Which of 13 crystals of four elements has a formation energy of −2.88 eV/atom, within 0.10 eV/atom? To answer this, the formation energy is computed with PBE, using VASP, for one candidate at a time.

Values of the mean nearest-neighbour distance for the candidates are known from earlier calculations and are collected below.

```
candidate   structure  mean nearest-neighbour distance (Å)
Cu2ZnSnSe4       Ama2                                 2.45
TiPd2PtSi4         Pm                                 2.49
Ba2NbAlO6       Fm-3m                                 2.17
Rb2YAuCl6       Fm-3m                                 2.88
ZrHfCu2Si4       P4mm                                 2.55
Zr2HfNbS8        C222                                 2.50
ZnHgSiTe4         I-4                                 2.62
Zr2ZnInNi        Cmmm                                 2.64
CuAuPtRu         Pmm2                                 2.68
Zr2HfGeO8       P-42m                                 1.97
Si2GeSnO8          C2                                 1.67
BeCd3Se2S2       P3m1                                 2.45
PdPtBiI          P3m1                                 2.85
```

In earlier results for crystals of four elements, those with a larger mean nearest-neighbour distance mostly had a higher formation energy. The search relies on this trend when choosing candidates. The search begins with PdPtBiI, and the calculation gives −0.14 eV/atom. The value exceeds the target. The next choice is Zr2HfGeO8, which has a smaller mean nearest-neighbour distance of 1.97 Å, and the calculation gives −3.03 eV/atom. The value falls short of the target. The next choice is Ba2NbAlO6, which has a larger mean nearest-neighbour distance of 2.17 Å, and the calculation gives −2.93 eV/atom. This crystal meets the target of −2.88 eV/atom within the tolerance, and the search ends after three runs.